To identify which of 10 crystals of space group P-4m2 that contain carbon reaches a minimum direct gap of 1.62 eV within 0.05 eV, the minimum direct gap is calculated candidate by candidate with PBEsol as implemented in Quantum ESPRESSO 7.5.

Values of the volume per atom are available from earlier calculations for all candidates and are collected in the table below.

```
candidate	volume per atom (Å³)
TiSi3C4	10.97
SiSnC2	12.87
GeSiC2	11.08
ZrSnC2	16.15
Al2CO	11.10
HfSnC2	15.91
GePbC2	14.79
Al2CS	15.17
SiPbC2	13.76
SiC3	7.94
```

The choice of candidates was guided by earlier results for crystals of space group P-4m2 that contain carbon, according to which those with a larger volume per atom mostly show a smaller minimum direct gap. The first crystal examined is Al2CS, and its minimum direct gap is 1.30 eV. To raise the result, a crystal with a smaller volume per atom is selected: SiPbC2 (13.76 Å³). Its calculation yields 1.13 eV. The result for SiPbC2 moved away from the target, contrary to the rule of thumb, so the volume per atom alone does not decide the outcome. The search is nevertheless continued. To raise the result, a crystal with a smaller volume per atom is selected: Al2CO (11.10 Å³). Its calculation yields 1.21 eV. The result lies below the target. Accordingly, SiC3, whose volume per atom of 7.94 Å³ is smaller, is calculated next and gives 1.64 eV. This crystal is therefore the one that was sought, and the search was concluded after four runs.